### Adjustment of pressure to reach a set volume per atom for Zr2HfO6 (Immm)

This search determined the pressure at which the volume per atom of Zr2HfO6 (Immm) equalled 10.44 Å³ within 0.03 Å³, using PBEsol in VASP. At no setting other than 0, 4, 8, 12 and 16 GPa was a run possible.

At 0 GPa, the starting point, the result was 10.74 Å³.

The result up to this point was too high. Because pressure lowers the volume per atom, the setting was changed to 8 GPa. This gave 10.44 Å³. This lay within the tolerance, and no further settings were tried.